Picking from crystals of three elements a crystal with the right longitudinal speed of sound

I looked for one of 11 crystals of three elements with a longitudinal speed of sound of 4.50 km/s within 0.10 km/s, calculating the candidates one by one with MACE-MPA-0 in MACE. Here are the mean nearest-neighbour distances of the candidates, as known from previous calculations:

| candidate | structure | mean nearest-neighbour distance (Å) |
|---|---|---|
| Zr2MoN3 | I4/mmm | 2.2252 |
| Fe3NiPt | P2/c | 2.5187 |
| ThHfPd6 | P6_3/mmc | 2.8405 |
| VWC2 | Pmm2 | 2.1446 |
| GaFe3N | Pm-3m | 2.0346 |
| Si5Ge6Sn | Cm | 2.4264 |
| GdAlO3 | C2/m | 1.9326 |
| In2Ni3Cu | P-6m2 | 2.5285 |
| Al3InS6 | R3 | 2.4125 |
| W4MoN5 | P-6m2 | 2.1671 |
| In3Ag3Sb2 | Pmm2 | 2.8385 |

Within crystals of three elements, earlier results point to a lower longitudinal speed of sound for those with a larger mean nearest-neighbour distance in most cases, so I used that as a guide. First up was GdAlO3, at 6.18 km/s. Too high, so I moved to a crystal with a larger mean nearest-neighbour distance, namely Zr2MoN3 (2.2252 Å), which gave 7.30 km/s. So Zr2MoN3 broke the rule of thumb by moving away from the target, and the mean nearest-neighbour distance isn't all that matters. The search carries on from here. With the result too high, I turned to In3Ag3Sb2, which has a larger mean nearest-neighbour distance (2.8385 Å), and obtained 2.69 km/s. Fitting a straight line to the last two results gives a mean nearest-neighbour distance of 2.5977 Å or so for the target. Among the rest, In2Ni3Cu is closest at 2.5285 Å, and its value came to 4.37 km/s. A straight line through the last two results puts the target at a mean nearest-neighbour distance of about 2.5045 Å. Of those left, Fe3NiPt comes nearest with 2.5187 Å, and it gave 4.52 km/s. This crystal fits the target, so no further candidates needed checking.